We sought the pressure at which the shortest interatomic distance of PbS (P6_3/mmc) reached 2.798 Å to within 0.020 Å, using PBEsol calculations in the unnamed plane-wave code. Runs were possible only at -2, -1, 0, 3, 7, 15, 30, 50 and 75 GPa.

The search began at -1 GPa, with a result of 2.881 Å.
The value was too high. Since pressure usually brings the atoms closer together, the next run used 7 GPa, which gave 2.742 Å.
A straight line through the last two runs reached the target at about 3.8 GPa. The nearest available setting was 3 GPa, which gave 2.801 Å.
That result lay close enough to the target of 2.798 Å, so no further runs were made.